For MgS (P6_3mc), I'm looking for the biaxial strain in the (0001) plane that gives a density of 2.189 g/cm³ ± 0.005 g/cm³, using LDA in VASP. Calculations were possible at -2.4, -1.2, 0, +1.2 and +2.4 %, and at no other settings.

First run at 0 %: 2.132 g/cm³.

The value so far is too low. Since stretching a crystal usually lowers its density, the next run goes to -1.2 %, which gives 2.160 g/cm³.

The last two runs, joined by a straight line, hit the target at roughly -2.4 %. -2.4 % is the nearest setting I can use, and it gives 2.189 g/cm³.

That meets the target of 2.189 g/cm³ within the tolerance. The search is finished.